### Ba3Nb2PbO9 (P6_3/mmc): tuning the strain normal to the plane through the biaxial strain in the (0001) plane

The question is this. At which biaxial strain in the (0001) plane does the strain normal to the plane of Ba3Nb2PbO9 (P6_3/mmc) reach 0.65 %, within 0.08 %? Calculations with PBEsol in Quantum ESPRESSO will answer it. Only the settings -1, -0.5, +0.5 and +1 % can be computed. Values between them are not available.

A first calculation at -0.5 % yields 0.48 %.

So far the result is too low. It is known that a crystal that is stretched in a plane usually gets thinner across it. The search therefore moves to -1 %. The value there is 0.90 %.

The settings -1 % and -0.5 % are neighbours, and the target of 0.65 % lies between their results. Neither result is within the tolerance. The closest is -0.5 %, with 0.48 %. A straight line between the two results reaches the target at about -0.70 %.